We look for the strain along [100] under uniaxial stress that brings the volume per atom of ZnCdO2 (P-4m2) to 14.496 Å³, within 0.005 Å³, calculating each setting with PBE in Quantum ESPRESSO. The settings available for the runs are -1.5, -0.75, 0, +0.75 and +1.5 %, and no others.

The search opens with a run at 0 %, which gives 14.483 Å³. Because stretching a crystal usually gives it more volume and the current value is too low, the next setting to try is +0.75 %. This yields 14.495 Å³. The value lies within the tolerance of the target, so no further runs are needed.